## Finding the pressure at which TiSiO4 (F-43m) has the desired minimum direct gap

Runs with PBEsol in VASP 6.6.1 were used to locate the pressure at which the minimum direct gap of TiSiO4 (F-43m) equals 4.43 eV to within 0.01 eV. The set of possible settings is fixed: 0, 2, 4 and 6 GPa.

A first calculation at 0 GPa returns 4.33 eV. The opening run was at the limit of the settings and gave too low a value. All other settings are therefore on the same side, and 4 GPa came next. It returned 4.52 eV.

The straight line through the two most recent points crosses the target at about 2.1 GPa. Running at 2 GPa, the nearest option, gives 4.43 eV. This is close enough to 4.43 eV, and the search ends after three runs.

Here are all the runs described above, in the order they were made:

```
pressure (GPa)  minimum direct gap (eV)
0                                  4.33
4                                  4.52
2                                  4.43
```